The question here is at which strain along [001] under uniaxial stress the volume per atom of Cu2SiO4 (I4_1/amd) reaches 10.437 Å³, within 0.010 Å³. Calculations with PBEsol in Quantum ESPRESSO answer it. Since the calculations can only be done at -1.5, -0.75, 0, +0.75 and +1.5 %, the question really comes down to which of these settings gets closest.

Starting at 0 %, the value is 10.554 Å³. The current result is too high, and stretching a crystal usually gives it more volume. Putting those two together, the next setting to try was -0.75 %. It gave 10.499 Å³.

A straight line through the last two runs reaches the target at about -1.60 %. The nearest setting available is -1.5 %, which gives 10.444 Å³. This result is within the tolerance, which ends the search.

The table below collects all of these runs, in the sequence in which they were carried out.

| strain (%) | volume per atom (Å³) |
|---|---|
| 0 | 10.554 |
| -0.75 | 10.499 |
| -1.5 | 10.444 |